## Target volume per atom for ZnCdHgTe3 (Imm2): search over biaxial strain in the (001) plane

For ZnCdHgTe3 (Imm2), we look for the biaxial strain in the (001) plane at which the volume per atom equals 33.91 Å³ to within 0.04 Å³. Each run uses CHGNet 0.3.0 in the chgnet package. Runs are possible only at -3, -1.5, 0, +1.5 and +3 %, so the answer is limited to these settings.

At -3 %, the first result is 33.83 Å³. Setting -1.5 % is tried next and gives 34.01 Å³. The choice follows from the last result being too low, since stretching a crystal usually gives it more volume. No setting meets the tolerance. The target of 33.91 Å³ lies between the results for -3 % and -1.5 %, which are neighbouring settings, but neither is close enough. The nearer one is -3 %, with 33.83 Å³. A straight line between the two results reaches the target at about -2.3 %.